To find a crystal among 12 crystals that contain silicon with a minimum direct gap of 5.440 eV (within 0.200 eV), I calculated candidates one at a time using HSEsol in VASP. All calculations start from structures already relaxed with PBE.

Each candidate's mean atomic mass is already available and listed here.

```
candidate   structure  mean atomic mass (u)
TiSiC2             Pm                 24.99
SiO2         P4_12_12                 20.03
W2MoSi4Ge2         C2                 80.14
SiSn         wurtzite                 73.40
LuYSi2O7           C2                 39.28
HfSiO4             P2                 45.10
SnSiO4             P2                 35.13
Zr3Si3N8           Pm                 33.57
ZrSiO4             P2                 30.55
SiGe3          P6_3mc                 61.49
TiSiO4             P2                 23.32
Li4SiGeTe6         Cm                 74.51
```

The choice is guided by a trend seen in earlier results for crystals that contain silicon: a higher mean atomic mass mostly goes with a smaller minimum direct gap.

First up is TiSiC2, which gives 2.008 eV.

Too low. Moving to a lower mean atomic mass, the next candidate is SiO2 at 20.03 u, giving 7.289 eV.

From a linear estimate, the target should be near a mean atomic mass of 21.77 u. Among the remaining crystals, TiSiO4 (23.32 u) is closest and gives 5.491 eV.

This one is within tolerance: TiSiO4 at 5.491 eV. That makes three runs in all.